In this protocol the change in volume per atom of 14 germanium-doped crystals that contain phosphorus is calculated one crystal after the other with r2SCAN+D3(BJ)-ATM in the unnamed code until one of them reaches 1.6 % within 0.1 %. The following table lists the distance to the site's neighbours of each candidate, as known from earlier calculations.

```
candidate     crystal structure                      defect  mean distance to neighbours (Å)
Cu3PSe4                   I-42m  Ge-doped, cell of 32 atoms                            2.382
In4CdP4S                    R3m  Ge-doped, cell of 40 atoms                            2.428
Al4GaInAs2P4                 C2  Ge-doped, cell of 36 atoms                            2.472
Ba3BPO3                P6_3/mmc  Ge-doped, cell of 48 atoms                            3.474
Ca3Zn2Cu2P4               P-3m1  Ge-doped, cell of 33 atoms                            2.369
GaAlP2                    P-4m2  Ge-doped, cell of 32 atoms                            2.378
In6As5P                    P3m1  Ge-doped, cell of 48 atoms                            2.495
SrCuP                  P6_3/mmc  Ge-doped, cell of 24 atoms                            2.415
Zn2PN3                   Cmc2_1  Ge-doped, cell of 36 atoms                            1.834
Na3InP2O8                  C2/m  Ge-doped, cell of 56 atoms                            1.744
Ga4AsP3                    Amm2  Ge-doped, cell of 32 atoms                            2.408
Ta4As3P                      C2  Ge-doped, cell of 32 atoms                            2.607
Ga5As4P                      Cm  Ge-doped, cell of 50 atoms                            2.399
In3AsPN                    P3m1  Ge-doped, cell of 54 atoms                            2.562
```

For germanium-doped crystals that contain phosphorus, earlier results indicate that a larger distance to the site's neighbours mostly comes with a smaller change in volume per atom, so the next candidate is picked accordingly.

The search starts with Ge-doped Ta4As3P, whose change in volume per atom is calculated to be 0.1 %. To raise the value toward the target, a crystal with a smaller distance to the site's neighbours is chosen next: Ge-doped Na3InP2O8, at 1.744 Å, which gives 1.6 %. With this value inside the tolerance, the crystal sought has been found, and the search ends after two runs.